At what biaxial strain in the (100) plane does Ni4B3 (C2/c) have a strain normal to the plane of -1.12 %, to within 0.10 %? I find out with calculations in SIESTA, using vdW-DF-C09. I can only run calculations at the following settings: -2, -1, +1 and +2 %.

At +2 % the result is -1.49 %.

I next try -1 %, because the current value is too low and a crystal that is stretched in a plane usually gets thinner across it. The run gives 0.72 %.

The target lies between the results at -1 % and +2 %, so I run next at +1 %, between the two. It gives -0.77 %.

I end the search without a match. Between +1 % and +2 %, two neighbouring settings, the result passes -1.12 %, yet both fall outside the tolerance. Of the two, +1 % comes closest with -0.77 %. Interpolating linearly, I place the target at about +1.5 %.